# Ca2Si (antifluorite): setting the minimum direct gap by adjusting the thickness of a film with (111) faces

The question was at which thickness of a film with (111) faces the minimum direct gap of Ca2Si (antifluorite) reaches 1.26 eV, to within 0.02 eV. I've tried to answer it with r2SCAN calculations in GPAW. The set-up only allows runs at 4.1, 8.3, 12.4 and 16.6 Å, so I can't check any intermediate values.

I started at 16.6 Å, which gave 0.94 eV. The first run used a setting at one end of the range, and its result was too low. That leaves only the settings on one side, so I tried 12.4 Å next, which gave 0.98 eV. Still short of the target, though heading the right way, so I pushed on to 4.1 Å and got 1.25 eV. So 4.1 Å does the job, giving 1.25 eV against the target of 1.26 eV, and it took three runs.